Using GPAW with GLLB-SC, the effective electron mass was computed candidate by candidate to find which of 8 crystals of space group F-43m comes to 0.295 mₑ within 0.010 mₑ. Structural relaxation had been carried out separately with PBEsol, prior to the calculations reported here.

The band gap of each candidate, known from earlier calculations, is listed in the following table.

```
candidate   band gap (eV)
Si5SnN8               5.8
Si4GePbN8             3.1
ZrSi5N8               5.6
Si5GeN8               5.7
SiGe5N8               3.8
Si5PbN8               3.6
HfSiO4                9.6
CsKAgBiBr6            2.3
```

Among crystals of space group F-43m, a larger band gap has mostly gone with a larger effective electron mass in earlier results, and the choice of candidates follows this trend.

First in line is HfSiO4, yielding 0.686 mₑ. Too high. A crystal with a smaller band gap is chosen, SiGe5N8 (3.8 eV), and gives 0.388 mₑ. The value lies above the target. The search therefore moves to CsKAgBiBr6, whose band gap of 2.3 eV is smaller, and obtains 0.293 mₑ. The search thus ends with this crystal, which meets the target within the tolerance.